For Ca2SiO4 (I4/mmm), find the strain along [110] under uniaxial stress that gives a volume per atom of 11.042 Å³, within 0.007 Å³. Method rigid-ion Morse, program LAMMPS. Choice of setting is restricted to 0, +0.8, +1.6 and +2.4 %.

Start at 0 %, giving 10.998 Å³. So far the value is too low. It is known that stretching a crystal usually gives it more volume, so the next run uses +1.6 % and gives 11.094 Å³. A straight line through the last two runs reaches the target near +0.73 %. The nearest available setting is +0.8 %, which gives 11.046 Å³. This lies within tolerance. No further runs are needed.